## Finding the strain along [010] under uniaxial stress at which SnSiO4 (Pc) reaches a target volume per atom

At which strain along [010] under uniaxial stress does the volume per atom of SnSiO4 (Pc) reach 17.620 Å³, within 0.020 Å³? We answer this with PBEsol calculations in VASP 6.6.1. We can only run the calculation at 0, +1, +2 and +3 %. No other settings are available.

The first run, at +1 %, gives 17.399 Å³.

So far the result is too low. Because stretching a crystal usually gives it more volume, the next setting is +2 %. It gives 17.506 Å³.

A straight line through the last two runs reaches the target at about +3.1 %. The nearest available setting is +3 %. It gives 17.621 Å³.

It is within the tolerance. So three runs were enough to reach the target.